### Finding a crystal with the wanted density among crystals of space group Cm

Among 12 crystals of space group Cm, we look for one with a density of 11.1 g/cm³, to within 0.3 g/cm³. Each candidate is calculated in turn, with LDA in SIESTA 5.4.2.

The mean atomic mass is already known for every candidate, as listed below.

```
candidate     mean atomic mass (u)
AlGa5As2P4                    54.1
In4AsN3                       72.0
AlGa4InSe3S3                  62.8
Ga4In4As3P5                   69.9
GaAgTeSe                      96.0
Ga5InN6                       45.6
GaIn5AsN5                     65.7
Ga5As3P2                      63.5
WMo3Se2S6                     68.5
In4CoAg6Au                   113.5
AlGaSe3                       66.7
Ta2NbN3                       82.8
```

Among crystals of space group Cm, a higher mean atomic mass mostly goes with a higher density, according to earlier results. That helps us pick the next candidate.

Starting with AlGa5As2P4, we get 4.3 g/cm³. Since the result is below the target, we pick In4CoAg6Au, with a higher mean atomic mass of 113.5 u. Result: 11.0 g/cm³. That is within the tolerance, so the search is over.